# Target transverse speed of sound within crystals of space group P1

The question is which of 12 crystals of space group P1 reaches a transverse speed of sound of 2.076 km/s, within 0.100 km/s. Candidates are calculated one after another using SevenNet-l3i5+D3(BJ) in SevenNet. Known mean atomic mass of each candidate:

| candidate | mean atomic mass (u) |
|---|---|
| Mg4SiGe3N8 | 28.5 |
| BaSr3Sn4O8 | 62.7 |
| Ba3SrSn4O8 | 68.9 |
| ZrHf2Si3O12 | 40.2 |
| Si11GeN16 | 21.6 |
| ZrNb2Si3O12 | 30.7 |
| Al3InP2O10 | 26.1 |
| Al5GaIn2Sb4As4 | 76.3 |
| Al5Ga2InSb4As4 | 73.5 |
| Si2GeSnO8 | 31.3 |
| Mg3ZnSi2Sn2O12 | 31.2 |
| Mg3Ti2ZnSi2O12 | 24.1 |

Among crystals of space group P1, a higher mean atomic mass has mostly gone with a lower transverse speed of sound in earlier results, so that guides which candidate to try.

1. Starting with Si11GeN16: 6.056 km/s.
2. The value lies above the target. A higher mean atomic mass is called for, and Al5GaIn2Sb4As4, at 76.3 u, gives 1.728 km/s.
3. The last two results give a linear estimate of about 71.9 u for the mean atomic mass. Among the remaining crystals Al5Ga2InSb4As4 is closest, at 73.5 u. It gives 1.797 km/s.
4. Since the value is too low, Ba3SrSn4O8 is tried next for its lower mean atomic mass of 68.9 u. It gives 1.950 km/s.
5. A straight line through the last two results puts the target at a mean atomic mass of about 65.1 u. Of those left, BaSr3Sn4O8 comes nearest (62.7 u) and gives 2.022 km/s.

Found after five runs: this crystal is within the tolerance of the target value.